Which of 11 crystals that contain sulfur has a minimum direct gap of 0.379 eV, within 0.080 eV? To find out, the minimum direct gap is calculated with LDA in GPAW 26.7.0 for one candidate at a time. The geometries entering these calculations come from an earlier relaxation with PBEsol.

The table below gives the mean atomic mass of each candidate, which is known beforehand.

```json
[
  {"candidate": "Pb3Te2S", "structure": "I4/mmm", "mean atomic mass (u)": 151},
  {"candidate": "ZnAl2S4", "structure": "spinel", "mean atomic mass (u)": 35},
  {"candidate": "ZnBe3Se2S2", "structure": "P3m1", "mean atomic mass (u)": 39},
  {"candidate": "HfTiS4", "structure": "P-4m2", "mean atomic mass (u)": 59},
  {"candidate": "InAg3S2", "structure": "Ibam", "mean atomic mass (u)": 84},
  {"candidate": "GaBSO2", "structure": "Ima2", "mean atomic mass (u)": 29},
  {"candidate": "TiSn3S8", "structure": "R-3m", "mean atomic mass (u)": 55},
  {"candidate": "In2SeS", "structure": "Pmn2_1", "mean atomic mass (u)": 85},
  {"candidate": "Cd4Se3S", "structure": "P3m1", "mean atomic mass (u)": 90},
  {"candidate": "MgZn2CdS4", "structure": "P3m1", "mean atomic mass (u)": 49},
  {"candidate": "ZnHgS2", "structure": "R3m", "mean atomic mass (u)": 83}
]
```

The search is guided by a trend seen in earlier results for crystals that contain sulfur, namely that those with a higher mean atomic mass mostly have a smaller minimum direct gap.

The search opens with MgZn2CdS4, which gives 1.638 eV. To bring the value down, the next candidate is Cd4Se3S, with a higher mean atomic mass, namely 90 u. Its result is 0.414 eV. Since the result falls within the tolerance, the search ends with this crystal.